# Search over biaxial strain in the (001) plane for a target volume per atom of TlPbI3 (Cmcm)

Which biaxial strain in the (001) plane gives TlPbI3 (Cmcm) a volume per atom of 42.47 Å³ within 0.10 Å³? Calculations with PET-MAD-S 1.6 in UPET 0.3.1 answer this. Calculations are available only at 0, +1.2, +2.4 and +3.6 %.

The search begins at +3.6 %, with a result of 44.10 Å³. The search moves to +1.2 %, because the value is too high and stretching a crystal usually gives it more volume. The result there is 42.81 Å³. The last step did not go far enough. Continuing in the same direction to 0 % yields 42.21 Å³. Neither 0 % nor +1.2 % gives a result within the tolerance, although the target of 42.47 Å³ lies between them and no setting exists in between. The best is 0 %, with 42.21 Å³. A straight line through both results meets the target at roughly +0.5 %.